Which pressure gives AlN (wurtzite) the minimum direct gap we want

The question is at which pressure the minimum direct gap of AlN (wurtzite) reaches 4.25 eV, within 0.02 eV. I answered it with PBE calculations in Quantum ESPRESSO 7.5. Any run would have to use one of 0, 3, 6, 9 and 12 GPa.

The first run, at 0 GPa, gives 4.01 eV.

Since the first run already used a setting at the end of the range, there was nowhere to go but back. Its value had been too low. I moved to 6 GPa. That run gives 4.25 eV.

That is within the tolerance, so the search stops here.